**Search among films with (010) faces for a prescribed net spin moment per atom**

Among 10 films with (010) faces, a crystal with a net spin moment per atom of 0.754 μB, within 0.070 μB, was sought. The net spin moment per atom was calculated for one candidate at a time with PBE in Quantum ESPRESSO 7.5.

The table below lists the density of states near the Fermi level of each candidate as known from earlier calculations.

| candidate | crystal structure | film | DOS within 0.2 eV of the Fermi level (states/eV per atom) |
|---|---|---|---|
| TiRuO4(010) | Cmmm | 10.0 Å | 0.5 |
| MnNiP(010) | Pnma | 6.9 Å | 0.8 |
| MnFe2(010) | Cmmm | 8.0 Å | 1.2 |
| Fe3Co2Ni(010) | Cmmm | 11.7 Å | 1.0 |
| Fe2CoNi(010) | Cm | 7.5 Å | 1.0 |
| La2Ni2SiC3(010) | – | 9 Å, Si at the surface | 0.6 |
| ScMnAu4(010) | C2/m | 7.2 Å | 0.6 |
| CrFeTe2(010) | Imm2 | 17.1 Å | 0.8 |
| Cr2SbAs(010) | – | 7 Å, Sb at the surface | 0.7 |
| Co3Te4Se2(010) | – | 9 Å, Se at the surface | 0.7 |

Among films with (010) faces, a higher density of states near the Fermi level has mostly gone with a larger net spin moment per atom in earlier results, and the selection was made accordingly. The calculation for Fe3Co2Ni(010), taken first, yields 2.091 μB. To lower the result, a candidate with a lower density of states near the Fermi level was selected: ScMnAu4(010), with 0.6 states/eV per atom. It gives 0.707 μB. With this result within the tolerance, the search is complete. It required two runs.